The task: find which of 11 crystals of three elements reaches an elastic constant C11 of 83.8 GPa, within 4.0 GPa, calculating one candidate at a time with LDA in CP2K.

Known values of volume per atom from earlier calculations:

```
candidate         structure  volume per atom (Å³)
Zn5Te2S3                R3m                  22.0
SiPbSb2                 R3m                  33.4
In2TeSe              P6_3mc                  31.4
InGeTe3               P-31m                  30.4
AlInS3             P6_3/mmc                  20.0
SiGeO4                F-43m                  18.3
Ga2PBr                  R3m                  24.8
CsBiO3     cubic perovskite                  16.3
Ge2SnSe3               P3m1                  22.8
ZnCd2S3                P3m1                  22.4
ScBSe3                I-4m2                  19.4
```

For crystals of three elements, earlier results link a larger volume per atom to lower values of elastic constant C11 in most cases, which guides the choice of candidate. The search starts with CsBiO3: 198.9 GPa. This is more than the target, which points toward a larger volume per atom. InGeTe3, with 30.4 Å³, gives 78.4 GPa. The value is too low, so Ga2PBr is tried next for its smaller volume per atom of 24.8 Å³. It gives 83.3 GPa. With 83.3 GPa, Ga2PBr meets the target of 83.8 GPa after three runs.